Finding the biaxial strain in the (001) plane at which Zn4Si2GeSnN8 (P1) has a desired band gap

Calculations with LDA in SIESTA were used to locate the biaxial strain in the (001) plane at which the band gap of Zn4Si2GeSnN8 (P1) came to 2.254 eV, within 0.010 eV. The geometries were taken from an earlier relaxation with PBE. Only the settings -3, -2, -1 and 0 % were available for the calculations.

At 0 %, the initial run resulted in 2.140 eV.

Since the opening run at an outermost setting fell short of the target, the search continued on the one remaining side, with -1 %, which yielded 2.254 eV.

At -1 %, the 2.254 eV obtained met the target. The search required two runs.